The task: find, among 14 films with (110) faces, a crystal whose ionisation energy equals 5.915 eV to within 0.080 eV. LDA calculations in GPAW handle one candidate at a time. All structures were relaxed with r2SCAN before these calculations.

Earlier calculations give the band gap of each candidate, as the following table lists.

| candidate | crystal structure | film | band gap (eV) |
|---|---|---|---|
| GaSb(110) | zinc blende | 13.0 Å | 0.36 |
| SiGe(110) | zinc blende | 9.9 Å, H-capped | 1.08 |
| RbNaF2(110) | P4/mmm | 13.2 Å | 4.52 |
| ZnS(110) | zinc blende | 3.9 Å | 2.97 |
| HfSnS4(110) | Imma | 10.3 Å | 1.04 |
| TiCoBi(110) | half-Heusler | 8.4 Å | 0.25 |
| NaHS(110) | P2_1/m | 8.7 Å | 2.97 |
| ZnSe(110) | zinc blende | 6.0 Å | 1.82 |
| NbBiO4(110) | Cmc2_1 | 3.8 Å | 2.69 |
| SnC(110) | zinc blende | 10.8 Å, H-capped | 1.63 |
| Al3SbAs2(110) | – | 12 Å, Sb at the surface | 0.49 |
| Al3As2P(110) | – | 12 Å, P at the surface | 1.01 |
| AlAs(110) | – | 12 Å, As at the surface | 1.02 |
| SnPbTe2(110) | P4/mmm | 6.4 Å | 0.80 |

To choose candidates, we use a trend from earlier results: among films with (110) faces, a larger band gap mostly comes with a higher ionisation energy. First we compute AlAs(110) and find an ionisation energy of 5.392 eV. We need a larger band gap and take ZnSe(110), with 1.82 eV. It returns 5.899 eV. The result satisfies the target 5.915 eV, so the search ends here. It takes two runs.